We look for a crystal among 17 crystals of space group P-43m with a volume per atom of 23.062 Å³. A deviation of up to 0.600 Å³ is accepted. Each candidate is calculated separately with GPAW at the PBE level. The table below gives the known mean atomic mass of each candidate.

| candidate | mean atomic mass (u) |
|---|---|
| Ga4Sb3As | 90 |
| GaIn3As4 | 89 |
| In4Sb3As | 112 |
| Sn5C3 | 79 |
| Ga4SbN3 | 55 |
| Mg4TeSe3 | 58 |
| Li4Zn4As3P | 45 |
| Y4P2S3 | 57 |
| AlBi3N4 | 89 |
| ZnHg3S4 | 99 |
| GeSn4C3 | 73 |
| Si7C | 26 |
| Sn7C | 105 |
| Na3Ag5Se4 | 77 |
| In4As3P | 89 |
| Ge7C | 65 |
| Fe4C | 47 |

For crystals of space group P-43m, earlier results link mean atomic mass and volume per atom. A higher mean atomic mass usually means a larger volume per atom. The choice follows that link.

We start with Ga4SbN3. The result is 15.800 Å³.

This is too low. So we pick a crystal with a higher mean atomic mass: Na3Ag5Se4, at 77 u. It gives 23.234 Å³.

This crystal meets the target of 23.062 Å³ within the tolerance. We stop here, after two runs.